Search for the strain along [001] under uniaxial stress that brings the density of ZrNiSi2 (Pmn2_1) to 5.984 g/cm³, within 0.008 g/cm³, using PET-OMat-S calculations in UPET 0.3.1. The available settings are -3, -1.5, 0, +1.5 and +3 %. No runs are possible between or beyond them.

At 0 % the result is 5.907 g/cm³.

As the value is too low and stretching a crystal usually lowers its density, the search moves to -3 %. This gives 5.987 g/cm³.

Inside the tolerance, so search finished. Total: two runs.

An interpolation between the runs puts the exact value of 5.984 g/cm³ at about -2.89 %.